At which pressure does WAsBr (P-6m2) have a density of 10.548 g/cm³? A deviation of up to 0.040 g/cm³ is accepted. The search uses PBE+D3(BJ) calculations run in GPAW. The set of accessible settings is limited to 0, 1.5, 3 and 6 GPa.

The search starts at 0 GPa. The result is 9.778 g/cm³. The last result was too low. It follows from physics that pressure raises the density. The search accordingly proceeds to 3 GPa. The run gives 10.215 g/cm³.

The last two results define a straight line. It meets the target near 5.3 GPa. The next run is at 6 GPa, the nearest available setting, and gives 10.551 g/cm³. This lies within the tolerance. The search ends after three runs.

Every run described above appears in the next table. The order matches the order of the calculations.

| pressure (GPa) | density (g/cm³) |
|---|---|
| 0 | 9.778 |
| 3 | 10.215 |
| 6 | 10.551 |